Selecting from point defects in crystals that contain aluminium by change in volume per atom

The task is to find, among 9 point defects in crystals that contain aluminium, the one with a change in volume per atom of 4.19 % within 0.08 %. Calculations with GFN1-xTB in tblite treat the candidates one by one.

The table below lists the distance to the site's neighbours for each candidate, taken from earlier calculations.

\begin{tabular}{lrrr}
\hline
candidate & crystal structure & defect & mean distance to neighbours (Å) \\
\hline
AlIn3P4 & R3m & Zn-doped, cell of 32 atoms & 2.5691 \\
Al3GaAs2P2 & Cm & Cd-doped, cell of 32 atoms & 2.6771 \\
AlGa2As3 & Pm & Te-doped, cell of 24 atoms & 2.7597 \\
AlIn5P6 & P-4m2 & O-doped, cell of 24 atoms & 2.3682 \\
Al6As5P & Pm & Zn-doped, cell of 24 atoms & 2.5176 \\
Al3In2As3P2 & R3m & Te-doped, cell of 30 atoms & 2.6147 \\
AlGa3As3P & Cm & Si-doped, cell of 32 atoms & 2.3529 \\
GaAl3As4 & Pm & Si-doped, cell of 32 atoms & 2.3547 \\
Al4AsP3 & Amm2 & Hg-doped, −1.2\% biaxial strain in the (001) plane, cell of 32 atoms & 2.6168 \\
\hline
\end{tabular}

For point defects in crystals that contain aluminium, earlier results link a larger distance to the site's neighbours to a larger change in volume per atom in most cases. The choice of the next candidate follows this trend.

1. The first result, for Si-doped AlGa3As3P, is 1.17 %.
2. Since the value lies below the target, the search picks Hg-doped Al4AsP3, whose distance to the site's neighbours of 2.6168 Å is larger. It gives 1.13 %.
3. The step to Hg-doped Al4AsP3 goes the wrong way despite the rule of thumb. The distance to the site's neighbours guides the search only roughly. Since the value lies below the target, the search picks Te-doped AlGa2As3, whose distance to the site's neighbours of 2.7597 Å is larger. It gives 4.22 %.

This matches the target of 4.19 %, and the search ends after three runs.